We search for the share of F replaced by Cl that brings the mean nearest-neighbour distance of SrF2 (fluorite) to 2.654 Å ± 0.020 Å, using PET-OMAD-S in UPET. Only 0, 25, 50, 87.5 and 100 % can be used as settings for the runs.

We start at 87.5 % and obtain 2.904 Å.

With the value too high and only one point so far, the next calculation is placed at 25 %, which yields 2.666 Å. With the result this close to 2.654 Å, within the tolerance, no further runs are needed. The search took two runs.